Which of these 9 crystals of space group I4/m that contain oxygen has a minimum direct gap of 4.92 eV? We accept anything within 0.06 eV and check candidates one by one with HSE06 calculations in VASP. We took the structures as relaxed with r2SCAN and did not relax them again.

We don't have to calculate the mean atomic mass. It is already known for all candidates:

| candidate | mean atomic mass (u) |
|---|---|
| Ba2ZrPbO6 | 66.9 |
| Sr2HfSnO6 | 56.8 |
| Sr2ZrTiO6 | 41.0 |
| Sr2ZrPbO6 | 57.0 |
| BaTiO3 | 46.6 |
| Sr2HfPbO6 | 65.7 |
| HfPbO3 | 86.7 |
| La2ScAlO6 | 44.6 |
| PbTiO3 | 60.6 |

Among crystals of space group I4/m that contain oxygen, earlier results show that a higher mean atomic mass mostly comes with a smaller minimum direct gap. This guides which candidate we try next.

1. Starting with Ba2ZrPbO6, the minimum direct gap is 3.72 eV.
2. As the result falls short of the target, La2ScAlO6, with a lower mean atomic mass of 44.6 u, is calculated next and gives 4.93 eV.

This is the crystal we were looking for, so the search ends here.